Selecting from crystals of space group P4_2/mmc that contain oxygen by density

Problem: which of the 12 crystals of space group P4_2/mmc that contain oxygen has a density of 5.49 g/cm³, to within 0.07 g/cm³? The density is calculated with MACE-MPA-0 in MACE 0.3.16, one candidate at a time. The mean atomic mass, already known for each candidate, is listed below.

| candidate | mean atomic mass (u) |
|---|---|
| BaZrNbPbO6 | 62.5 |
| ZnO | 40.7 |
| BaSrHfPbO6 | 70.7 |
| CuO | 39.8 |
| NaO | 19.5 |
| BaSrZrHfO6 | 59.1 |
| BaNaZrBiO6 | 55.7 |
| BaSrHfNbO6 | 59.2 |
| BaSrHfSnO6 | 61.8 |
| AgO | 61.9 |
| BaSrZrSnO6 | 53.1 |
| BaSrZrTiO6 | 46.0 |

Earlier results suggest that, for crystals of space group P4_2/mmc that contain oxygen, a higher mean atomic mass usually comes with a higher density, so we choose accordingly. The calculation for BaSrZrHfO6, taken first, gives 6.62 g/cm³. Above target, so the next candidate has a lower mean atomic mass. This is BaSrZrTiO6, at 46.0 u, giving 5.52 g/cm³. We have found the crystal matching 5.49 g/cm³, after two runs.